**Selecting from crystals that contain zirconium a crystal with a chosen formation energy**

Calculations with PBEsol in the unnamed code are used to find which of 11 crystals that contain zirconium has a formation energy of -1.460 eV/atom, within 0.060 eV/atom. They are made for one candidate at a time.

We begin from the mean nearest-neighbour distance of the candidates, available from earlier calculations and listed below.

\begin{tabular}{lrr}
\hline
candidate & structure & mean nearest-neighbour distance (Å) \\
\hline
Zr2Ti2VN5 & Imm2 & 2.1306 \\
La2ZrFeS6 & Fm-3m & 2.4304 \\
Zr3SiO8 & Pmmm & 2.0534 \\
ZrSn3Te8 & R-3m & 2.9165 \\
Cs4ZrHfI8Br4 & C2/m & 3.0136 \\
ZrGeO3 & P4mm & 2.0453 \\
ZrTi3N4 & C2/m & 2.0958 \\
CaZrCo4Si4 & C2/m & 2.3527 \\
ZrNb3CN3 & Amm2 & 2.1750 \\
ZrTiN2 & P-6m2 & 2.1748 \\
Zr2V3N5 & R-3m & 2.1166 \\
\hline
\end{tabular}

Within crystals that contain zirconium, earlier results show a larger mean nearest-neighbour distance mostly paired with a higher formation energy, and this is what guides the choice here.

For Zr2Ti2VN5, the first candidate, the calculation gives a formation energy of -1.695 eV/atom. The value falls short, so we pick ZrTiN2, whose mean nearest-neighbour distance is larger at 2.1748 Å. It yields -1.797 eV/atom. Contrary to the rule of thumb, ZrTiN2 lies further from the target. Evidently the mean nearest-neighbour distance is not the whole story, and we continue. Since the value is too low, the next candidate is La2ZrFeS6, with a larger mean nearest-neighbour distance of 2.4304 Å. Its result is -1.491 eV/atom. This crystal satisfies the search, which ends here after three runs.